The aim is to determine the pressure for which Al2Sb4As3P3 (P3m1) attains a mean nearest-neighbour distance of 2.535 Å, within a tolerance of 0.002 Å. The calculations are carried out in VASP with PBE+D3(BJ). Calculations are available only at the following settings: 0, 1, 2, 3 and 4 GPa.

The initial setting is 2 GPa, and the corresponding result is 2.514 Å. So far the result is too low. It is known that pressure usually brings the atoms closer together. The search therefore moves to 1 GPa, which yields 2.524 Å. A straight line through the last two runs reaches the target at about -0.1 GPa. The nearest available setting is 0 GPa, which gives 2.534 Å. The result is within the tolerance, so no further run is needed. In total, three runs were made.